## How I found the biaxial strain in the (0001) plane for a chosen mean nearest-neighbour distance in HfWN2 (P-6m2)

I searched for the biaxial strain in the (0001) plane at which the mean nearest-neighbour distance of HfWN2 (P-6m2) comes to 2.198 Å, with a tolerance of 0.002 Å, running PBEsol in VASP 6.6.1. My runs are limited to 0, +1.5, +3 and +4.5 %, with nothing in between.

First I tried 0 %. That gives 2.175 Å. At this point the value is too low. Since stretching a crystal usually moves its atoms apart, I moved to +3 %, which gave 2.198 Å. That meets the target within the tolerance, after two runs.